We search for the pressure that brings the mean nearest-neighbour distance of Li2NF (P-6m2) to 1.82 Å ± 0.01 Å. All runs use PBEsol in VASP. Calculations can be done at 0, 5, 10 and 15 GPa only.

The search begins at 0 GPa, which gives 1.86 Å.

The current result is too high. It is known that pressure usually brings the atoms closer together. This points to 5 GPa, which gives 1.82 Å. This is within the tolerance, so the search ends.